The task is to find a crystal with a maximum gap near the Fermi level of 1.065 eV, within 0.070 eV, among 15 point defects in crystals that contain germanium. The maximum gap near the Fermi level of each candidate is computed separately with PBEsol in GPAW. For each candidate, the distance to the site's neighbours from earlier calculations is:

| candidate | crystal structure | defect | mean distance to neighbours (Å) |
|---|---|---|---|
| Ge2SnTe2Se | P3m1 | I-doped, cell of 24 atoms | 3.043 |
| Ge2SeS | – | 6.25% Al, sheet | 2.299 |
| Ge3TeSeS | P3m1 | Bi-doped, cell of 24 atoms | 2.774 |
| Si5Ge | C2/m | Sb-doped, cell of 24 atoms | 2.575 |
| SiGe3C4 | Cm | 16.7% Sb | 2.118 |
| Zn2SiGeP4 | I-4 | B-doped, cell of 32 atoms | 2.017 |
| Ge2PBr | – | Se-doped, sheet, cell of 32 atoms | 2.451 |
| SiGe5N8 | F-43m | 3.12% C | 1.971 |
| K3LiGe4 | Pnma | Na-doped, cell of 32 atoms | 3.783 |
| GeSnTeSe | R3m | S-doped, cell of 28 atoms | 2.521 |
| ZnGeO3 | R-3 | Cu-doped, cell of 40 atoms | 2.019 |
| SiGeO4 | Cmmm | V-doped, cell of 24 atoms | 1.907 |
| Si7Ge | Cm | Co-doped, cell of 32 atoms | 2.197 |
| Si2Ge | Cm | In-doped, cell of 36 atoms | 2.538 |
| Si3Ge3N8 | P-6 | 6.25% O | 1.927 |

For point defects in crystals that contain germanium, earlier results indicate that the maximum gap near the Fermi level is mostly smaller where the distance to the site's neighbours is larger. The choice of candidates follows this trend.

1. A first calculation, for SiGe3C4 with 16.7% Sb, yields a maximum gap near the Fermi level of 2.011 eV.
2. The result exceeds the target. We therefore choose Bi-doped Ge3TeSeS, whose distance to the site's neighbours is larger (2.774 Å), and obtain 0.216 eV.
3. The line through the two most recent results reaches the target near a distance to the site's neighbours of 2.464 Å. We take Se-doped Ge2PBr (2.451 Å) and obtain 1.021 eV.

The result meets the target of 1.065 eV, so this is the crystal that was looked for.